Which biaxial strain in the (0001) plane gives NiCuSe2 (P3m1) the density we want

The question is at which biaxial strain in the (0001) plane the density of NiCuSe2 (P3m1) reaches 6.30 g/cm³, within 0.01 g/cm³. I answer it with PET-OMat-S calculations in UPET. I can run the calculations at -2, -1, 0, +1 and +2 % and at no other settings.

My first run is at +1 %. It gives 6.10 g/cm³. So far the value comes out too low. I choose 0 % next because stretching a crystal usually lowers its density, and it gives 6.18 g/cm³. The step helps but falls short, so -2 % is next. It gives 6.30 g/cm³. It falls within the tolerance, which ends the search after three runs.